**Tuning the strain normal to the plane of InAg3Au (R3m) through the biaxial strain in the (0001) plane**

The task was to set the biaxial strain in the (0001) plane so that InAg3Au (R3m) had a strain normal to the plane of 0.88 %, within 0.20 %. Calculations with PBEsol in VASP answered it. The available settings were -1.5, -0.75, +0.75 and +1.5 %. No others could be used.

A first run at +0.75 % came out at −0.80 %. A crystal that is stretched in a plane usually gets thinner across it. The value so far was too low, so this fixed the side to search. We ran −1.5 % and obtained 1.85 %. The linear estimate from the last two runs was about −0.68 %. The nearest setting we could use was −0.75 %. There the value was 0.89 %. The result was close enough to the target of 0.88 %. The search ended after three runs.